Using PBE in CP2K 2026.2, I searched for the biaxial strain in the (010) plane at which the calculated density of ZrHfO4 (Pc) equals 7.841 g/cm³ to within 0.010 g/cm³. Calculations can be carried out only at the following settings: 0, +0.75, +1.5 and +2.25 %.

The first run, at 0 %, gave 8.078 g/cm³. It is known that stretching a crystal usually lowers its density. As my value so far was too high, I moved to +1.5 %, where the calculation gave 7.916 g/cm³. The last two runs, joined by a straight line, point to about +2.19 %. At +2.25 %, the closest available setting, I obtained 7.838 g/cm³. The result agrees with the target within the tolerance, and the search was complete after three runs.